This search looks for the isotropic strain that brings the width of the top valence band of KTaO3 (cubic perovskite) to 1.14 eV, within 0.01 eV, using PBEsol in the unnamed code. Possible settings: -3, -2.4, -0.6 and 0 % only.

At 0 % the result is 1.07 eV.

Result too low at the extreme setting used first. Only one side is left to try, starting with −2.4 %: 1.14 eV.

This is within the tolerance, so the search ends.